### Progress report: searching crystals that contain silver for a given elastic constant C11

The task is to find, among 16 crystals that contain silver, a crystal whose elastic constant C11 is 60.6 GPa to within 5.0 GPa. Each candidate is calculated separately using UPET 0.3.1 with PET-OMat-S. Earlier calculations already provide the formation energy of each candidate. I list these values here.

```
candidate,formation energy (eV/atom)
TiCuAgW (P4mm),0.23
Cu3Ag3N2 (P-4m2),0.50
AlCu2Ag (F-43m),-0.06
AgPd2Sn (P-6m2),-0.20
Al2CuAg (P4/mmm),-0.06
LiCdAgSiSe4 (I-4),-0.60
CuAgSn (half-Heusler),0.04
InAgSe2 (R-3m),-0.34
Sr2AgAuSb2 (P-6m2),-0.81
Al3Ag (I4/mmm),0.04
MgZn2Ag (Heusler),-0.07
AgAu2Sn (P4/mmm),-0.10
InAgSeS (R-3m),-0.34
AgMo3 (Fm-3m),0.57
TiAlAgRu (I-4m2),-0.28
LiAgPbN2 (P-4m2),0.58
```

For crystals that contain silver, the elastic constant C11 is mostly higher where the formation energy is higher, according to earlier results. This guided my choice.

The first calculation, for AlCu2Ag, gives 119.9 GPa.

Above target, so the next candidate is LiCdAgSiSe4, with a lower formation energy of −0.60 eV/atom. It gives 55.6 GPa.

This is the crystal I was looking for, so the search ends after two runs.